## A crystal with the wanted band gap among crystals of space group P3m1

This entry follows a search through 11 crystals of space group P3m1 for a band gap of 3.4 eV, within 0.1 eV. Each candidate is calculated in turn with rSCAN, using GPAW. These calculations start from structures that were relaxed with PBEsol beforehand.

The table below gives the known mean atomic mass of each candidate.

| candidate | mean atomic mass (u) |
|---|---|
| Mg6SeS5 | 32.09 |
| AlBN2 | 16.45 |
| Al2BN3 | 17.80 |
| TiSi2SnC2 | 41.13 |
| Zn2CdS3 | 56.56 |
| FeCoCu | 59.44 |
| ScGaSb2 | 89.55 |
| AlGa3AsP3 | 50.50 |
| CdGeN2 | 53.26 |
| LuZnAgP2 | 82.03 |
| HfSi2SnC2 | 62.90 |

For crystals of space group P3m1, earlier results point to a rule: a higher mean atomic mass usually means a smaller band gap. That guides the choice of candidates. The search begins with TiSi2SnC2, at 0.0 eV. Too low. We move to a lower mean atomic mass and try AlBN2 (16.45 u), which gives 4.5 eV. A straight line through the last two results puts the target at a mean atomic mass of about 22.48 u. Of the crystals left, Al2BN3 comes nearest (17.80 u) and gives 3.7 eV. That is too high, so next comes a crystal with a higher mean atomic mass: Mg6SeS5, at 32.09 u. It gives 3.4 eV. This is the crystal the search was after, found after four runs.